This memo reports a search for the thickness of a film with (11-20) faces at which MgZnO2 (P3m1) has a band gap of 2.11 eV, to within 0.01 eV. All runs use PBEsol in VASP 6.6.1. Only the following settings can be checked: 4.9, 6.5, 8.2 and 9.8 Å.

Starting at 4.9 Å yields 2.25 eV.

Too high at the extreme setting means every candidate left lies on one side of it. The next run uses 8.2 Å and returns 2.11 eV. Since this is within tolerance, the search ends after two runs.